Among 9 films with (110) faces, one with a surface energy of 3.400 J/m² within 0.090 J/m² is sought. Each candidate is calculated separately using PBEsol in VASP.

From earlier calculations, the mean nearest-neighbour distance of each candidate is known. The values are given in the following table.

```
candidate      crystal structure    film  mean nearest-neighbour distance (Å)
FeCoB(110)                  Fmmm   5.3 Å                               2.0286
BN(110)              zinc blende   3.8 Å                               1.4828
LiAl(110)                  Fd-3m   9.0 Å                               2.7028
MnZn(110)              CsCl type  10.4 Å                               2.5432
MgO(110)               rock salt  13.4 Å                               2.0593
Ti2TaWN2(110)               P4mm   8.6 Å                               2.0554
Al5NiAg2(110)               Pmm2   7.0 Å                               2.5788
VPtSi(110)          half-Heusler   4.1 Å                               2.3908
Rh(110)                      fcc   5.3 Å                               2.5816
```

For films with (110) faces, earlier results indicate that the surface energy is mostly lower when the mean nearest-neighbour distance is larger. This rule guided the next choice.

1. The first candidate is Al5NiAg2(110), with a surface energy of 0.774 J/m².
2. The result is too low, so a crystal with a smaller mean nearest-neighbour distance is chosen next: FeCoB(110), with 2.0286 Å. It gives 3.050 J/m².
3. The value is below the target, and BN(110), with a smaller mean nearest-neighbour distance of 1.4828 Å, is tried next. It gives 3.421 J/m².

This is the crystal being searched for, and the search ends after three runs.